Using VASP with PBE+D3(BJ), we searched for the share of Br replaced by I that brought the volume per atom of MgBr2 (CdI2 type) to 31.23 Å³, within a tolerance of 0.40 Å³. Only the settings 0, 37.5, 62.5, 87.5 and 100 % were available for the calculations.

The search began at 100 %, which gave 33.47 Å³.

With the first result too high at an end of the available range, all remaining candidates lay on a single side. 62.5 % was tried next and gave 31.10 Å³.

This met the target of 31.23 Å³ within the tolerance, completing the search after two runs.

Interpolated between the runs, the value of 31.23 Å³ corresponded to a setting of about 64.6 %.